This section determines the biaxial strain in the (001) plane at which the in-plane stress of Si7Sn (Amm2) equals 1.6 GPa to within 0.3 GPa, using PBEsol calculations in VASP. Only the settings -2, -1, +1 and +2 % are accessible to the calculations.

A first calculation at +2 % gives 2.7 GPa. The current value is too high. It is known that more stretching needs more tensile stress. The search therefore moves to +1 %, which yields 1.4 GPa. With this result inside the tolerance, the search ends.